We are looking for a crystal with a band gap of 3.8 eV, within 0.2 eV, among 13 films that contain oxygen. The band gap of each candidate is calculated with PBEsol in GPAW 26.7.0, one by one. Earlier calculations already give the mean nearest-neighbour distance of each candidate, as listed below.

```
candidate      crystal structure                   film  mean nearest-neighbour distance (Å)
ZnO(10-10)              wurtzite                  5.6 Å                                1.873
ZrTiO4(100)                   C2                  4.9 Å                                1.871
MgZnO2(010)               Pmc2_1                 11.2 Å                                1.932
Ti2CO(10-10)                R-3m                  5.2 Å                                1.956
Pb2O3(010)                  Cmcm                 16.6 Å                                2.226
CaSO4(001)                  Cmcm                  3.5 Å                                1.640
ZrHfS2O2(010)                  –  7 Å, S at the surface                                2.178
TaAlO4(001)                 P2/c                  4.9 Å                                1.837
VO2(001)                P4_2/mnm                  4.2 Å                                1.805
TiNbO4(010)                 Cmmm                 10.1 Å                                1.930
TiO2(001)               I4_1/amd                  4.8 Å                                1.920
Y2Si2O7(010)              P2_1/c                  5.4 Å                                1.738
KBrO4(001)                I4_1/a                 13.0 Å                                1.847
```

Past results for films that contain oxygen point the way, since a larger mean nearest-neighbour distance in these crystals has mostly come with a smaller band gap. We start with ZrHfS2O2(010), which comes out at 0.0 eV. Since the value falls short, we look for a smaller mean nearest-neighbour distance and choose TaAlO4(001), with 1.837 Å. Its result is 2.7 eV. Drawing a straight line through the last two points suggests a mean nearest-neighbour distance of roughly 1.698 Å. The nearest remaining candidate is Y2Si2O7(010) (1.738 Å), which gives 3.8 eV. So this is the crystal we set out to find, and it took three runs to get there.